Among 10 crystals of space group P4/mmm, we look for a maximum zone-centre phonon frequency without LO shift of 430.1 cm⁻¹. Anything within 10.0 cm⁻¹ will do. The maximum zone-centre phonon frequency without LO shift comes from r2SCAN calculations in VASP, done for one candidate after another.

Earlier calculations give the mean nearest-neighbour distance of each candidate. They are listed below.

| candidate | mean nearest-neighbour distance (Å) |
|---|---|
| TiAl3 | 2.78 |
| TiTaCN | 2.18 |
| HfAl | 2.96 |
| Al4CoIr | 2.47 |
| K2BrCl | 3.23 |
| ZrAl | 2.99 |
| CuAgPt2 | 2.73 |
| CoNiSi4 | 2.30 |
| TiAl | 2.81 |
| NiRuSi2 | 2.45 |

For crystals of space group P4/mmm, past results show a trend. When the mean nearest-neighbour distance is larger, the maximum zone-centre phonon frequency without LO shift is mostly lower. We let this guide the search. Our first calculation is for K2BrCl. It gives 148.0 cm⁻¹. With the result below the target, the search moved to Al4CoIr, whose mean nearest-neighbour distance is smaller at 2.47 Å, and obtained 423.8 cm⁻¹. We have found the crystal we were looking for. The search is over.